**Crystals with the spinel structure with a target bulk modulus: a computational search**

To identify which of 8 crystals with the spinel structure has a bulk modulus of 187.85 GPa within 3.00 GPa, we compute the bulk modulus of individual candidates sequentially with r2SCAN in VASP 6.6.1.

The following table gives the formation energy of the candidates, taken from previous calculations.

```
candidate,formation energy (eV/atom)
Ge2SiN4,-0.382
Hf2SiN4,-1.514
MgGa2O4,-2.412
Mg2SiO4,-3.079
Y2CdSe4,-1.795
SiSn2N4,-0.171
MgAl2O4,-3.320
Zr2SiN4,-1.374
```

Within crystals with the spinel structure, a higher formation energy has mostly been found together with a higher bulk modulus in previous results, and this observation informs which candidate is examined next. The search starts with SiSn2N4, which gives 229.58 GPa. With the result too high, Zr2SiN4 is selected for its lower formation energy (−1.374 eV/atom). Its calculated value is 241.39 GPa. The result for Zr2SiN4 moved away from the target, contrary to the rule of thumb, indicating that the formation energy is not the only factor. The search continues. With the result too high, MgGa2O4 is selected for its lower formation energy (−2.412 eV/atom). Its calculated value is 186.68 GPa. Its result meets the target of 187.85 GPa, so this is the crystal that was looked for.